To find the biaxial strain in its plane at which ZrHfSe2S2 (single layer) had an electron affinity of 5.15 eV, within 0.01 eV, a series of revPBE calculations was run in GPAW. These calculations were based on structures that had earlier been relaxed with PBE. Only the settings -1, 0, +1 and +2 % were available for the runs.

The first run, at -1 %, gave 5.18 eV.
At the outermost setting the value was too high. This left the settings on one side only, and of these 0 % was taken next. It gave 5.15 eV.
This met the target within the tolerance, which concluded the search.